Selecting from crystals of space group P4/mmm by formation energy

Which of these 10 crystals of space group P4/mmm has a formation energy of -1.7180 eV/atom, within 0.1000 eV/atom? We calculate the formation energy with PBEsol in VASP 6.6.1, one candidate at a time. Earlier calculations provide the mean nearest-neighbour distance for all candidates, listed here.

```json
[
  {"candidate": "YPtSn2", "mean nearest-neighbour distance (Å)": 3.0917},
  {"candidate": "Y2PBr2Cl", "mean nearest-neighbour distance (Å)": 2.7464},
  {"candidate": "Ba2ZrSnS6", "mean nearest-neighbour distance (Å)": 2.6958},
  {"candidate": "CaIn2Sn", "mean nearest-neighbour distance (Å)": 3.2489},
  {"candidate": "Y2GaAg", "mean nearest-neighbour distance (Å)": 3.0711},
  {"candidate": "Sr2TiNbO6", "mean nearest-neighbour distance (Å)": 2.1238},
  {"candidate": "Mn3Zn5Ag2", "mean nearest-neighbour distance (Å)": 2.6332},
  {"candidate": "LaEuTi2O6", "mean nearest-neighbour distance (Å)": 2.1027},
  {"candidate": "Ti2NbPbO6", "mean nearest-neighbour distance (Å)": 2.0717},
  {"candidate": "MnCd3", "mean nearest-neighbour distance (Å)": 2.9280}
]
```

We can use what is known about crystals of space group P4/mmm. In earlier results, those with a larger mean nearest-neighbour distance mostly had a higher formation energy, and we choose the next candidate accordingly.

1. Our first calculation is for YPtSn2, with a result of -0.6746 eV/atom.
2. That is too high, so we turn to a crystal with a smaller mean nearest-neighbour distance: Y2PBr2Cl, with 2.7464 Å. It gives -1.6585 eV/atom.

This crystal meets the target of -1.7180 eV/atom within the tolerance, so it is the one we were looking for. The search took two runs.